Locating a crystal with a given minimum direct gap among crystals of space group Pmn2_1

Here, 17 crystals of space group Pmn2_1 are candidates. One of them should have a minimum direct gap of 2.328 eV, within 0.200 eV. The candidates are calculated one by one with HSE06@PBE, using GPAW. Before these calculations, the structures had been relaxed with r2SCAN. The mean atomic mass of each candidate is available beforehand. It is shown here.

```
candidate  mean atomic mass (u)
Mg2GaAgS4                 44.31
Si3Sn                     50.74
MgCd2S3                   57.55
Zn2SeS                    60.45
YHO2                      30.48
GaHO2                     25.68
AlBAs2                    46.91
InBAsP                    57.88
CdHgS2                    94.28
ZrSiO4                    30.55
Zn2GaAgS4                 54.57
HfWO5                     63.19
GaAlAs2                   61.64
Ag3PS4                    60.35
GaInAsP                   72.61
ZnCdTe2                  108.25
SnSiO4                    35.13
```

Among crystals of space group Pmn2_1, a higher mean atomic mass has mostly been found together with a smaller minimum direct gap. The choice of candidates is guided by this.

The first choice is Mg2GaAgS4, with a result of 3.419 eV.

Too high a value is found. Next comes MgCd2S3, whose mean atomic mass is higher, at 57.55 u. The result is 2.458 eV.

This is the crystal that was looked for, and the search ends.